The task is to find the biaxial strain in the (100) plane that puts the mean nearest-neighbour distance of Zn3BeCd4Te8 (Pm) at 2.5881 Å, with a tolerance of 0.0020 Å. We calculate with LDA, using the unnamed code. The available settings are -2, -1, 0, +1 and +2 %. There are no runs at any other setting.

The first run is at 0 % and gives 2.5982 Å. We know that stretching a crystal usually moves its atoms apart. With the current value too high, that points to −2 %, and the run there gives 2.5800 Å. A linear estimate from the last two runs gives about −1.1 %. The closest available setting is −1 %, and it gives 2.5893 Å. So −1 % is the answer, with 2.5893 Å. We needed three runs.